The question is at which pressure the lattice parameter c of AlB5N6 (Cm) reaches 4.2863 Å, to within 0.0030 Å. Calculations with UPET 0.3.1 at the PET-OMAD-S level are used to answer it. Calculations are, however, available only at 0, 4, 8 and 16 GPa, so the answer must be drawn from these settings alone.

The calculation at 0 GPa returns 4.3225 Å.

8 GPa is the setting taken next. The reasoning is straightforward: the value is at present too high, and pressure usually shortens the lattice parameters. At 8 GPa the calculation gives 4.2878 Å. The target of 4.2863 Å is thereby met to within the tolerance, and the search stops here.